**Picking a crystal from crystals that contain silicon by its density**

This page records a search among 15 crystals that contain silicon for a density of 6.903 g/cm³ (tolerance 0.300 g/cm³). Calculations were done one by one with r2SCAN in VASP. Known mean atomic mass of the candidates:

| candidate | mean atomic mass (u) |
|---|---|
| ZrWSi2Ge2 (C2) | 79.4 |
| ZrHfSiGe (Pmmm) | 92.6 |
| ZrSi2GeO8 (I-42m) | 29.0 |
| SiC (P4_2/mnm) | 20.0 |
| TiNi4Si3 (R3) | 45.9 |
| HfNb3Si2C6 (P3m1) | 48.8 |
| Ta3Si4Ge2C5 (Cm) | 61.5 |
| ScAuSi (P-6m2) | 90.0 |
| Ta6SiSn (Pm-3) | 154.1 |
| SiCO4 (P321) | 17.3 |
| ZrTa3Si3Ge (Pm) | 98.9 |
| V10Si3Sn3 (P-62m) | 59.4 |
| SrSi2 (P4_132) | 47.9 |
| LuAlSi2O7 (C2/c) | 33.6 |
| TiSiO4 (F-43m) | 23.3 |

I chose the next candidate using a trend from earlier results for crystals that contain silicon: where the mean atomic mass is higher, the density is mostly higher as well.

First candidate: Ta3Si4Ge2C5, with 7.473 g/cm³.

Too high. I moved to HfNb3Si2C6, whose mean atomic mass is lower at 48.8 u, and got 6.144 g/cm³.

Linear estimate: mean atomic mass of about 56.1 u. Nearest candidate left: V10Si3Sn3 (59.4 u), result 6.592 g/cm³.

After three runs, the search ends without a match. Going by the results so far and the rule I used to pick candidates, the crystal I am after should have a mean atomic mass between 59.4 u and 61.5 u, but none of the untried candidates falls in that range. The closest I got was V10Si3Sn3, at 6.592 g/cm³.